At what biaxial strain in the (100) plane is the maximum atomic spin moment of V3CrO8 (C2/m) equal to 2.35 μB, within 0.01 μB? We answer with PBE runs in GPAW 26.7.0. Runs are possible only at -1.5, 0, +1.5 and +3 %.

At 0 %, the first run gives 2.39 μB.

The value is above the target, but one point gives no direction. A second run at -1.5 % gives 2.35 μB. This lies within the tolerance, so the search ends after two runs.